Which of 11 crystals that contain germanium has a minimum direct gap of 0.74 eV, within 0.02 eV? I calculate the minimum direct gap candidate by candidate with LDA in FLEUR MaX-R8.1. Before these calculations, I had relaxed the crystal structures with r2SCAN+rVV10.

The candidates and their known mean atomic masses:

```
candidate	mean atomic mass (u)
GeTe (Pnma)	100.1
Sc2Ge2Se5 (P-3m1)	70.0
Ge2TeSe (P2_1/m)	88.0
GeS (Pnma)	52.3
Ge4TeSe3 (Pm)	81.9
GeBi2Te4 (R-3m)	143.0
Ge2Bi2Te5 (P-3m1)	133.5
Ge2SeS (Amm2)	64.1
ScGe2BiTe5 (P3m1)	115.2
GeF2 (P2_12_12_1)	36.9
Zn3GeO4 (R3m)	41.6
```

Earlier results for crystals that contain germanium show that those with a higher mean atomic mass mostly have a smaller minimum direct gap. I use this to guide the choice of the next candidate.

I begin with GeBi2Te4 and obtain a minimum direct gap of 0.60 eV. Since the result falls short of the target, I choose Ge2Bi2Te5, with a lower mean atomic mass of 133.5 u. It yields 0.62 eV. Drawing a straight line through the last two results gives a mean atomic mass of about 76.5 u for the target. Of those left, Ge4TeSe3 is closest, at 81.9 u. The result is 0.75 eV. The calculation for Ge4TeSe3 gives 0.75 eV, which meets the target of 0.74 eV. The search is finished after three runs.